Problem: at which strain along [001] under uniaxial stress does the volume per atom of BaSnO3 (cubic perovskite) reach 14.00 Å³, within 0.01 Å³? I answer this with HSE06 calculations in the unnamed code. Runs are only possible at -1, 0, +1 and +2 %.

At +1 % I obtain 14.08 Å³. -1 % is the next setting I try, because the value is too high and stretching a crystal usually gives it more volume. It yields 13.93 Å³. A linear estimate from the last two runs puts the target at about -0.1 %. I use the nearest setting, 0 %, and obtain 14.00 Å³. I am now within the tolerance of the target and stop after three runs.

For reference, here are all the runs described above, in the order they were carried out.

```
strain (%)  volume per atom (Å³)
1                          14.08
-1                         13.93
0                          14.00
```